Sought here is the biaxial strain in the (001) plane at which Ti2SiGeO8 (Imm2) attains a mean nearest-neighbour distance of 1.8547 Å, within 0.0020 Å, as calculated with rigid-ion Morse in LAMMPS 22 Jul 2025. Calculations can only be run at -3, -2, -1 and 0 %.

The search begins at 0 %, which gives 1.8730 Å. It is known that stretching a crystal usually moves its atoms apart. As the current value is too high, the next setting is −1 %, and it gives 1.8673 Å. A straight line through the last two runs reaches the target at about −3.2 %. The nearest available setting is −3 %, which gives 1.8348 Å. Drawing a straight line through the last two results puts the target near −1.8 %, so the next run is at −2 %. It gives 1.8542 Å. Since the result falls within the tolerance of the target, the search ends.

All runs described above are listed below in the order in which they were made.

```
strain (%)  mean nearest-neighbour distance (Å)
0                                        1.8730
−1                                       1.8673
−3                                       1.8348
−2                                       1.8542
```